## Finding the biaxial strain in the (001) plane at which ZnCu2GeSe4 (I-42m) reaches a target maximum zone-centre phonon frequency without LO shift

The aim of this numerical experiment is to find the biaxial strain in the (001) plane at which the maximum zone-centre phonon frequency without LO shift of ZnCu2GeSe4 (I-42m) reaches 256.6 cm⁻¹, within 0.8 cm⁻¹, using PBEsol calculations in the unnamed plane-wave code. The setup permits computations at -2, -1, 0, +1 and +2 %, and no further settings are included in the series.

At 0 %, the starting point of the search, the result is 260.1 cm⁻¹. The result lies above the target. One run alone does not reveal the direction in which to move, so we try +2 % next and obtain 252.2 cm⁻¹. A linear estimate based on the two latest runs puts the target near +0.9 %. Running at +1 %, the nearest available setting, we obtain 256.3 cm⁻¹. That is close enough to the target, so the search stops at this point, having taken three runs.